The goal is to find the biaxial strain in the (010) plane that gives WMo3Te8 (Imm2) a mean nearest-neighbour distance of 2.7262 Å, within 0.0010 Å. Calculations with rev-vdW-DF2 in VASP 6.6.1 are used for this. Runs are possible only at the following settings: -2, -1, 0, +1 and +2 %.

The search begins at −2 %. Here the result is 2.7201 Å.

So far the result is too low. Since stretching a crystal usually moves its atoms apart, the next setting should be −1 %. The run with −1 % gives 2.7258 Å. The target of 2.7262 Å is met within the tolerance. The search took two runs.